Matching a wanted ionisation energy within films that contain lead

We search 13 films that contain lead for an ionisation energy of 4.79 eV, within 0.09 eV. Each candidate is calculated in turn with PBEsol in Quantum ESPRESSO 7.5. Earlier calculations give the mean nearest-neighbour distance of each candidate. The table lists these values.

```
candidate          crystal structure    film  mean nearest-neighbour distance (Å)
GePb4Te4Se(11-20)                R3m   8.8 Å                               2.9023
MoPbO4(001)                   I4_1/a   9.0 Å                               1.9002
Pb2TeSe(100)                    C2/m  14.5 Å                               2.9766
Pb5SeS4(010)                    Immm  11.9 Å                               2.7605
MgPbSeS(11-20)                   R3m   4.0 Å                               2.5249
Pb5TeS4(110)                    I4/m   6.7 Å                               2.7363
LiGaPb2O6(10-10)               P-31m  18.7 Å                               1.9963
Pb2SeS(110)                   P4/mmm   6.0 Å                               2.7411
ZrTiPb2O6(010)                  Amm2   4.0 Å                               1.9791
CaPbS2(11-20)                   R-3m   4.1 Å                               2.6550
PbS(110)                   rock salt   4.2 Å                               2.6995
Li2MgPb(0001)               P6_3/mmc   4.3 Å                               2.7686
PbI2(001)                     rutile  11.8 Å                               3.0848
```

Earlier results for films that contain lead show that those with a larger mean nearest-neighbour distance mostly have a lower ionisation energy. This guides the choice of candidate.

For Pb5TeS4(110), the first candidate, the ionisation energy is 4.25 eV. Too low. The next candidate should have a smaller mean nearest-neighbour distance. MgPbSeS(11-20), at 2.5249 Å, gives 5.33 eV. By a straight line through the last two results, the target needs a mean nearest-neighbour distance of about 2.6306 Å. We pick CaPbS2(11-20), whose mean nearest-neighbour distance of 2.6550 Å is closest. It gives 5.03 eV. The value exceeds the target. A larger mean nearest-neighbour distance is called for. PbS(110) has 2.6995 Å and gives 4.84 eV. This is the crystal that was sought.